We ask at which biaxial strain in the (0001) plane the maximum zone-centre phonon frequency without LO shift of PdTe2 (CdI2 type) reaches 180.18 cm⁻¹, within 0.80 cm⁻¹. We answer this with PBEsol calculations in VASP. Calculations are available only at 0, +1.2, +2.4 and +3.6 %.

The first run, at 0 %, gives 184.88 cm⁻¹. The first run used a setting at one end of the range and gave a value that is too high. Only settings on one side remain. The next run therefore uses +2.4 %, which gives 174.73 cm⁻¹. A straight line through the last two runs reaches the target near +1.1 %. The nearest available setting is +1.2 %. It gives 180.32 cm⁻¹. The search is complete after three runs, as this result lies within the tolerance.